At which biaxial strain in the (0001) plane does the volume per atom of GaGe2SbTe5 (P3m1) reach 28.41 Å³, within 0.02 Å³? This is answered by calculations with rev-vdW-DF2 in Quantum ESPRESSO. Only the settings -0.5, 0, +0.5 and +1 % can be computed.

Starting at 0 %, the calculation gives 28.31 Å³. So far the value is too low. It is known that stretching a crystal usually gives it more volume. The search therefore moves to +1 %, with the result 28.53 Å³. From a linear estimate based on the last two runs, the target should be reached at roughly +0.45 %. The nearest available setting is +0.5 %, so the next run is made there. It gives 28.41 Å³. This is within the tolerance, so the search ends.